Biaxial strain in its plane as a control on the work function of VSn2Se6 (single layer)

We ask at which biaxial strain in its plane the work function of VSn2Se6 (single layer) reaches 5.93 eV, within 0.01 eV, and answer this with r2SCAN calculations in GPAW 26.7.0. The crystal structures entering these calculations had been relaxed with PBE in a prior step. No settings other than 0, +0.75, +1.5 and +3 % were considered in the runs.

We begin at 0 %, where the calculation yields 5.84 eV. With the extreme setting already giving too low a value, the search can only proceed in one direction. The next run therefore uses +1.5 %, and the value it gives is 5.99 eV. The last two runs, joined by a straight line, point to roughly +0.90 %. At +0.75 %, the closest setting available, the value is 5.93 eV. The value falls within the tolerance, and the search stops here, having used three runs.